Runs with r2SCAN+D3(BJ) in the unnamed plane-wave code are used to find the biaxial strain in the (001) plane at which Sb4Te3S3 (C2/m) reaches a strain normal to the plane of -0.676 %. A deviation of up to 0.100 % is accepted. Calculations are available only at -2, -1, +1 and +2 %.

A first calculation at +2 % yields -1.167 %.

A result that is too low calls for a change of setting. The change is chosen because a crystal that is stretched in a plane usually gets thinner across it. +1 % is taken next. It yields -0.606 %.

The result matches the target of -0.676 % within the tolerance. No further run is needed.

An exact value of -0.676 % corresponds to about +1.12 %, by interpolation between the runs.